Which of the crystals of space group P3m1 that contain nitrogen has the wanted elastic constant C13

This entry records a search among 11 crystals of space group P3m1 that contain nitrogen for an elastic constant C13 of 78.9 GPa, within 2.0 GPa. I run r2SCAN in VASP for one candidate at a time. Below is the formation energy of each candidate, taken from earlier calculations.

| candidate | formation energy (eV/atom) |
|---|---|
| InBPN | -0.256 |
| YScAlN3 | -1.730 |
| GaAlN2 | -1.177 |
| InBSbN | 0.071 |
| InBAsN | -0.168 |
| YScGaN3 | -1.389 |
| MgTiN2 | -1.462 |
| AlSiCN | -0.987 |
| In3P2N | -0.124 |
| YScInN3 | -1.363 |
| AlIn3As3N | -0.220 |

I rely on a trend seen in earlier results for crystals of space group P3m1 that contain nitrogen: those with a higher formation energy mostly have a lower elastic constant C13.

My first calculation is for GaAlN2. The result is 100.3 GPa.

The result is too high. Next is InBPN, whose formation energy is higher at -0.256 eV/atom, and it gives 55.0 GPa.

To bring the value up I go to a lower formation energy: AlSiCN at -0.987 eV/atom gives 79.6 GPa.

AlSiCN meets the target with 79.6 GPa, after three runs.